Determination of the biaxial strain in the (001) plane that yields a prescribed strain normal to the plane in BeSO4 (I-4)

At which biaxial strain in the (001) plane does the strain normal to the plane of BeSO4 (I-4) come to -0.7 %, within 0.1 %? This is determined below with PBEsol in Quantum ESPRESSO 7.5. The settings considered here are restricted to -2.4, -1.2, +1.2 and +2.4 %.

A first calculation at +2.4 % gives -1.3 %. It is known that a crystal that is stretched in a plane usually gets thinner across it. With the current value too low, the calculation was therefore repeated at -1.2 %, which yielded 0.7 %. From a straight line through the two most recent results, the target is expected at about +1.3 %. The run is made at +1.2 %, the nearest available setting, and gives -0.7 %. The target of -0.7 % is thus reached at +1.2 %, with -0.7 %.

The calculations are summarised below in the order of their execution.

| strain (%) | normal strain (%) |
|---|---|
| 2.4 | -1.3 |
| -1.2 | 0.7 |
| 1.2 | -0.7 |